**Matching a desired effective electron mass across crystals that contain bismuth**

We sought which of 8 crystals that contain bismuth has an effective electron mass of 0.173 mₑ, within 0.010 mₑ, calculating the effective electron mass one candidate at a time with PW91 in FLEUR MaX-R8.1. The geometries were taken from earlier relaxations performed with PBEsol. Table entries below give the band gap of each candidate as known from earlier calculations.

```json
[
  {"candidate": "K2NbBiO6", "structure": "Fm-3m", "band gap (eV)": 0.47},
  {"candidate": "Bi2SeO2", "structure": "I4/mmm", "band gap (eV)": 0.52},
  {"candidate": "Bi2SeCl2O", "structure": "P-4m2", "band gap (eV)": 0.87},
  {"candidate": "Na2NbBiO6", "structure": "R-3", "band gap (eV)": 1.14},
  {"candidate": "AlBiO3", "structure": "R3c", "band gap (eV)": 2.95},
  {"candidate": "LuAl2BiO6", "structure": "Fm-3m", "band gap (eV)": 2.51},
  {"candidate": "NaBiSe2", "structure": "R-3m", "band gap (eV)": 1.12},
  {"candidate": "BiF3", "structure": "ReO3 type", "band gap (eV)": 3.10}
]
```

Since earlier results for crystals that contain bismuth show that a larger band gap mostly goes with a larger effective electron mass, the candidates are chosen with this in mind. The search starts with LuAl2BiO6, which yields an effective electron mass of 0.251 mₑ. Being too high, this led us to a candidate with a smaller band gap, namely Na2NbBiO6 (1.14 eV), for which the calculation gives 0.520 mₑ. Contrary to the rule of thumb, the result for Na2NbBiO6 moved away from the target, which shows that the band gap alone does not determine the outcome. As the result is too high, Bi2SeO2 was taken next because of its smaller band gap, 0.52 eV, and it gives 0.167 mₑ. The search therefore ends with this crystal, which is the one that was sought.